A search over biaxial strain in the (001) plane for a chosen mean nearest-neighbour distance of NbRuO4 (Cmmm)

The aim was to find the biaxial strain in the (001) plane at which the mean nearest-neighbour distance of NbRuO4 (Cmmm) reached 2.0228 Å, within 0.0010 Å. This was done with PBE calculations in VASP 6.6.1. The calculations were restricted to the settings -2.4, -1.2, 0, +1.2 and +2.4 %, and no other values were accessible.

Starting at 0 %, the first result was 2.0135 Å.

At this stage the result was too low. It is known that stretching a crystal usually moves its atoms apart, so the search moved to +1.2 %. There the value was 2.0224 Å. This met the target within the tolerance, which concluded the search.